## Density of states near the Fermi level of Cu2Ag2PF (P4mm) as a function of pressure

A series of AM05 calculations with SIESTA was used to identify the pressure at which the density of states near the Fermi level of Cu2Ag2PF (P4mm) comes to 0.242 states/eV per atom, within 0.003 states/eV per atom. These calculations were performed on structures relaxed earlier with LDA. Calculations are available only at the following settings: 0, 5, 10, 15 and 20 GPa.

An initial calculation at 15 GPa yields 0.236 states/eV per atom. This lies below the target. A second run at 10 GPa, needed to determine the direction of change, yields 0.224 states/eV per atom.

Since the last step increased the deviation, we turned to the other side, at 20 GPa, which gives 0.243 states/eV per atom. The tolerance is thus satisfied, and the search terminates after three runs. Interpolated between the runs, exactly 0.242 states/eV per atom would be attained at roughly 19.29 GPa.